The Debye temperature of 12 crystals that contain tin is calculated one by one with r2SCAN in VASP 6.6.1 until one comes within 7 K of 263 K.

For every candidate, the mean atomic mass is known in advance. The values are as follows.

| candidate | mean atomic mass (u) |
|---|---|
| AuSn (R-3m) | 157.8 |
| Ti3SnC (Pm-3m) | 54.9 |
| ZrCo2Sn (Heusler) | 82.0 |
| Be2SiSnSb2As2 (P1) | 69.8 |
| Sc2FeGe2Sn4 (I4/mmm) | 85.1 |
| CdSnP2 (I-42d) | 73.3 |
| GeSn (Pmma) | 95.7 |
| GeSnPb2 (P-4m2) | 151.4 |
| CdSnSb2 (I-42d) | 118.7 |
| Cd2GeSnAsP3 (P1) | 73.0 |
| MgSnPbSe3 (P3m1) | 97.9 |
| SnPb2S3 (P-3m1) | 104.9 |

Since earlier results for crystals that contain tin show that those with a higher mean atomic mass mostly have a lower Debye temperature, the mean atomic mass of each candidate offered a guide to where its Debye temperature would lie. For the first candidate, SnPb2S3, the calculated Debye temperature is 247 K. The result is too low. Turning to a lower mean atomic mass, the next candidate is MgSnPbSe3 (97.9 u), which gives 242 K. Contrary to the rule of thumb, MgSnPbSe3 lies further from the target, which shows that the mean atomic mass alone does not decide the result. The search goes on. With the value too low, a candidate with a lower mean atomic mass follows. Sc2FeGe2Sn4, whose mean atomic mass is 85.1 u, gives 261 K. With this, the search has found the crystal it was looking for after three runs.